Which of the crystals of 5 elements has the wanted band gap

This search goes through 8 crystals of 5 elements for a band gap of 4.326 eV, within 0.200 eV. r2SCAN calculations in VASP treat one candidate at a time.

The table lists the mean nearest-neighbour distance of each candidate, taken from earlier calculations.

```
candidate,structure,mean nearest-neighbour distance (Å)
MgCdHg2SeS3,Pm,2.52
NaLiTaNbO6,R3,1.96
K2NaTaNb2O9,Pm,2.07
Zn2Ag4Si2S5O3,P1,2.02
BaSr2Si6N2O12,P-3,1.76
Al7InSb3As2P3,Pm,2.45
WMoSbAsP2,Cm,2.42
AlGa2In2As4P,Cm,2.46
```

In earlier results for crystals of 5 elements, mean nearest-neighbour distance and band gap mostly move in opposite directions. A candidate with a larger mean nearest-neighbour distance is therefore expected to have a smaller band gap. The first candidate is MgCdHg2SeS3, with a band gap of 0.648 eV. Below the target. NaLiTaNbO6 has a smaller mean nearest-neighbour distance, 1.96 Å, and gives 3.723 eV. By a straight line through the two latest results, the target lies near a mean nearest-neighbour distance of 1.85 Å. BaSr2Si6N2O12, at 1.76 Å, is nearest and gives 5.385 eV. The search ends here without a match. Going by the results so far and the search rule, the wanted crystal should have a mean nearest-neighbour distance between 1.76 Å and 1.96 Å. None of the untried candidates falls in that range. The closest result was that of NaLiTaNbO6, at 3.723 eV.